The biaxial strain in the (0001) plane at which the band gap of Li2HCl (R-3m) reaches 5.069 eV, within 0.007 eV, was determined by calculations with HSE06@PBE in GPAW. All structures used here had first been relaxed with PBEsol. The answer has to be looked for among 0, +1, +2 and +3 %, since runs are possible at these settings only.

The first run, at 0 %, gave 5.117 eV. Since the first run already used an extreme setting and its value came out too high, the search could only continue in one direction. The next run was made at +2 %, which gave 5.029 eV. By a linear estimate through the last two runs, about +1.1 % would be needed. At +1 %, the nearest setting available, 5.074 eV was obtained. The target of 5.069 eV is met within the tolerance, so no further runs were needed.